# Candidates among crystals that contain zirconium for a chosen density

Among 13 crystals that contain zirconium, one with a density of 7.0 g/cm³ (tolerance 0.2 g/cm³) is sought. The density is calculated candidate by candidate using LDA in VASP.

Each candidate's mean atomic mass is available beforehand and is given in the table.

```
candidate            mean atomic mass (u)
ZrHfCo4SiGe3 (Amm2)                 75.14
ZrTiSi2 (Pmc2_1)                    48.82
CaZrO3 (P3m1)                       35.86
ZrGeO4 (R-3m)                       37.98
Zr2Ti2CuAg (P4mm)                   74.93
Zr2HfTiO8 (I-4)                     44.73
Zr2Pt2SiGe3 (Pmm2)                 102.32
SrZr2PbO6 (Cmmm)                    57.33
ZrHfO4 (P2_1)                       55.62
ZrHf2SiO8 (Pmm2)                    50.36
ZrO2 (rutile)                       41.07
Sr2ZrNbS2O4 (I4/m)                  48.75
Ba2ZrTiO6 (Pmm2)                    50.97
```

For crystals that contain zirconium, previous results suggest that the density is mostly higher when the mean atomic mass is higher, and the candidates are chosen with this in mind.

1. The search starts with Zr2Pt2SiGe3, which gives 10.3 g/cm³.
2. The value is above the target. The next candidate has a lower mean atomic mass: SrZr2PbO6, at 57.33 u, which gives 7.0 g/cm³.

This crystal is therefore the one that was looked for, and no further candidates need checking.